**Screening crystals that contain germanium for a crystal with a given maximum zone-centre phonon frequency without LO shift**

Target: a maximum zone-centre phonon frequency without LO shift of 68.93 cm⁻¹, with a tolerance of 10.00 cm⁻¹. Candidates: 11 crystals that contain germanium. Each is calculated in turn with rev-vdW-DF2 in CP2K 2026.2. The mean atomic masses of all candidates are available beforehand and listed here:

| candidate | structure | mean atomic mass (u) |
|---|---|---|
| Ge2Sb2Te5 | P-3m1 | 114 |
| CsGeI3 | cubic perovskite | 117 |
| SiGe | wurtzite | 50 |
| GeSn4C3 | Amm2 | 73 |
| GeSnS2 | R3m | 64 |
| GePbAs2 | R3m | 107 |
| BaAlGe | P-6m2 | 79 |
| CsGeBr3 | cubic perovskite | 89 |
| CsGeCl3 | cubic perovskite | 62 |
| SiGe2 | I-4m2 | 58 |
| SiGe3 | P3m1 | 61 |

The choice is guided by earlier results for crystals that contain germanium, where a higher mean atomic mass mostly went along with a lower maximum zone-centre phonon frequency without LO shift.

The first candidate is CsGeCl3, with a maximum zone-centre phonon frequency without LO shift of 108.74 cm⁻¹.

The value is above the target. A higher mean atomic mass is therefore sought, and GeSnS2 (64 u) is calculated next, giving 236.63 cm⁻¹.

With GeSnS2, the value moved the wrong way despite the guide, which shows that the mean atomic mass does not decide everything. We carry on. Since the result was too high, the search moved to BaAlGe, a crystal with a higher mean atomic mass of 79 u. Its value was 326.89 cm⁻¹.

This step, to BaAlGe, went against the expected trend and away from the target. So the mean atomic mass is only part of the picture, and the search continues. Since the value was too high, the next candidate needed a higher mean atomic mass. We took CsGeI3 (117 u), which gave 67.65 cm⁻¹.

The value is within the tolerance, so the search ends with this crystal after four runs.